## Which of the crystals that contain tellurium has the wanted volume per atom?

The search covers 11 crystals that contain tellurium, looking for a volume per atom of 22.4 Å³ within 0.4 Å³. I calculated the volume per atom for one candidate at a time, with r2SCAN+D3(BJ) in VASP. For each candidate, the mean atomic mass is already known, as listed below.

| candidate | mean atomic mass (u) |
|---|---|
| TiTe2 (CdI2 type) | 101.02 |
| PbTe (CsCl type) | 167.40 |
| NdTe (rock salt) | 135.92 |
| MoTe2 (P2_1/m) | 117.05 |
| Ge2Sb2Te5 (P-3m1) | 114.09 |
| SnTe (rock salt) | 123.16 |
| BeTe (zinc blende) | 68.31 |
| PbTe (rock salt) | 167.40 |
| HgTe (zinc blende) | 164.09 |
| Te2Br (antifluorite) | 111.70 |
| SnTe (zinc blende) | 123.16 |

The choice is guided by earlier results for crystals that contain tellurium: in those, a higher mean atomic mass mostly came with a larger volume per atom.

For the first run I took Ge2Sb2Te5, and the result is 29.8 Å³. The value is too high. Going to a lower mean atomic mass leads to BeTe at 68.31 u, which gives 22.3 Å³. This crystal is the answer, since its result is within the tolerance of the target.